## Screening films that contain cobalt by net spin moment per atom

Which of 10 films that contain cobalt has a net spin moment per atom of 1.09 μB, within 0.06 μB? Candidates are calculated one by one with PBEsol in VASP.

For each candidate, density of states near the Fermi level is already known from earlier calculations:

| candidate | crystal structure | film | DOS within 0.2 eV of the Fermi level (states/eV per atom) |
|---|---|---|---|
| FeCoP(001) | Pnma | 9.7 Å | 0.730 |
| Al4Co3Ni2Ru3(100) | P2/m | 6.1 Å | 1.153 |
| CoCu(100) | C2/m | 12.1 Å | 0.923 |
| Mn2CoPd(110) | P4/mmm | 4.1 Å | 1.127 |
| CoCu2Ru(11-20) | P3m1 | 6.4 Å | 0.968 |
| FeCo2(0001) | P-3m1 | 12.1 Å | 1.291 |
| In2CoNi(110) | P4/mmm | 6.6 Å | 0.780 |
| FeCo2Ni3(100) | C2/m | 6.0 Å | 1.177 |
| CoCu3Ag(010) | Imm2 | 5.4 Å | 0.898 |
| CoNiCu2(110) | Pmmm | 8.1 Å | 1.125 |

Earlier results on films that contain cobalt show a trend: where density of states near the Fermi level is higher, net spin moment per atom is mostly larger. Candidates are chosen with this in mind.

The first crystal calculated is CoCu3Ag(010), with a net spin moment per atom of 0.36 μB.

Result too low. Next candidate Mn2CoPd(110), density of states near the Fermi level 1.127 states/eV per atom, higher than before. Result 2.31 μB.

Line through the last two results: density of states near the Fermi level ≈ 0.984 states/eV per atom. Nearest candidate left is CoCu2Ru(11-20) at 0.968 states/eV per atom. It gives 0.47 μB.

The result is below target, so CoNiCu2(110), with a higher density of states near the Fermi level of 1.125 states/eV per atom, is next. It gives 0.53 μB.

After four runs, the search stops here. The trend in the results and the search rule place the wanted density of states near the Fermi level between 1.125 states/eV per atom and 1.127 states/eV per atom, and no untried crystal has a value there. The nearest was CoNiCu2(110)'s, at 0.53 μB.